We want to know at which strain along [0001] under uniaxial stress the volume per atom of WS2 (R3m) reaches 16.96 Å³, within 0.01 Å³. We answer this with LDA calculations in Quantum ESPRESSO. Runs are available at -1.5, -1, -0.5 and 0 % and at no other settings.

We begin at 0 % and obtain 17.04 Å³. The value obtained so far is too high. Since stretching a crystal usually gives it more volume, the next run uses -1 %, which gives 16.89 Å³. From the last two results, a linear estimate places the target at roughly -0.53 %. The run at -0.5 %, the nearest available setting, yields 16.96 Å³. This is within the tolerance, so the search is complete.